The task: among 12 crystals that contain silver, find one with an elastic constant C12 of 56 GPa, give or take 3 GPa. Each candidate is calculated separately with PET-OMAD-S, using UPET. For each candidate, the formation energy is known from earlier calculations and is shown in the table.

| candidate | structure | formation energy (eV/atom) |
|---|---|---|
| MgAg6Cl8 | Fm-3m | -0.72 |
| LaAg | CsCl type | -0.34 |
| MgAgHgSn | F-43m | -0.07 |
| Ba2Ag2TeC | P-6m2 | 0.03 |
| MgAg | R-3m | -0.11 |
| ScAgSn | half-Heusler | -0.51 |
| InAg | CsCl type | 0.04 |
| InCuAg2 | P3m1 | 0.11 |
| TaNbAg2 | P4/mmm | 0.28 |
| LiAgCl2 | P4/mmm | -1.12 |
| AlAgSe2 | I-42d | -0.57 |
| AgAuSn | I4/mmm | -0.13 |

Among crystals that contain silver, a higher formation energy has mostly gone with a higher elastic constant C12 in earlier results, which tells us where to look.

Our first calculation is for ScAgSn, and it gives an elastic constant C12 of 65 GPa.

Too high a result points to a lower formation energy, and MgAg6Cl8, at -0.72 eV/atom, is calculated next, yielding 36 GPa.

Drawing a straight line through the last two points, we expect the target near a formation energy of -0.58 eV/atom. The closest candidate left is AlAgSe2, at -0.57 eV/atom. Its result is 55 GPa.

This crystal meets the target, and we have found it after three runs.